Among 15 crystals that contain copper, a crystal is sought whose elastic constant C12 lies within 3.00 GPa of 17.27 GPa. The elastic constant C12 is obtained candidate by candidate from PET-OMAD-S calculations in UPET 0.3.1. For each candidate, the formation energy has been determined in earlier calculations. These values are as follows.

```
candidate     structure  formation energy (eV/atom)
Sc2GaCu          P4/mmm                     -0.4680
Al3Cu             P-3m1                     -0.0316
ZnCu2GeSe4        I-42m                     -0.3405
TiInCu2         Heusler                     -0.1515
TiAlCu2            P4mm                     -0.2079
Cu3Sn        Cu3Au type                      0.0131
Cu2HgSiS4         I-42m                     -0.4450
InTlCu2Se4          I-4                     -0.3033
Al2Cu            I4/mcm                     -0.1705
Cs2ScCuCl6        P-3m1                     -1.8400
ZnCuAgSiSe4         I-4                     -0.3463
Na2LiCuSe2        P-6m2                     -0.8402
Cs2ScCuBr6       P4/mmm                     -1.5494
InCuAu2            P3m1                      0.0573
CuAgAuSn           P3m1                      0.0637
```

Earlier results for crystals that contain copper show that those with a higher formation energy mostly have a higher elastic constant C12, and this guides the choice of candidates.

1. The first candidate is ZnCu2GeSe4, whose elastic constant C12 comes out as 56.42 GPa.
2. As the value is too high, the search moved to a lower formation energy, taking Na2LiCuSe2 (-0.8402 eV/atom). The outcome was 38.52 GPa.
3. The last two results, taken on a straight line, point to a formation energy of approximately -1.4334 eV/atom. This is best matched among the remaining crystals by Cs2ScCuBr6, with -1.5494 eV/atom. The result was 17.50 GPa.

This crystal is therefore the one sought, and the search is concluded after three runs.